Finding the share of Br replaced by Cl that gives BeBr2 (Ibam) a target band gap

This workflow looks for the share of Br replaced by Cl that brings the band gap of BeBr2 (Ibam) to 6.50 eV, with a tolerance of 0.07 eV. The calculations use HSE06 in Quantum ESPRESSO 7.5. The calculations start from structures that were relaxed earlier with r2SCAN+D3(BJ). Calculations are possible at 0, 25, 50, 75 and 100 %. Settings in between these values are not covered.

Starting at 100 %, the calculation returns 7.90 eV. With the first run at the edge of the available settings already too high, the search can only continue in one direction. It proceeds to 75 %, where the result is 7.33 eV. A straight line through the last two runs reaches the target at about 39 %. The nearest available setting is 50 %, which gives 6.98 eV. The last two results define a straight line that reaches the target at about 16 %. Since the closest setting available is 25 %, the next run uses it and gives 6.67 eV. A linear estimate from the last two results places the target near 11 %. The next run is therefore at 0 %, the closest setting available, and it gives 6.47 eV. With this result inside the tolerance, the workflow stops, having used five runs in total.